Using PBEsol in Quantum ESPRESSO, we look for the thickness of a film with (11-20) faces at which PtTeS (P3m1) reaches a mean nearest-neighbour distance of 2.4311 Å, allowing a deviation of 0.0001 Å. It is worth keeping in mind that the runs are limited to a fixed set of settings, namely 3.8, 5.8, 7.7 and 9.6 Å.

We start at 7.7 Å and obtain 2.4313 Å. That is too high, and a single run does not show which way to move, so a second run follows at 5.8 Å. It gives 2.4310 Å. This result is close enough to the target of 2.4311 Å, and the search stops after two runs.